Goal: find the pressure at which the change in volume per atom of Ti (hcp) equals -5.9 % to within 0.4 %. Method: r2SCAN calculations in GPAW. The available settings are 4, 8, 12 and 16 GPa. Values between them cannot be run.

The first setting tried is 16 GPa, which gives -10.5 %.

The result of the first run, made at the edge of the range of settings, was below the target. This leaves settings on one side only. Of these, 8 GPa is run next, with the result -5.9 %. This lies within the tolerance around the target, and the search is complete after two runs.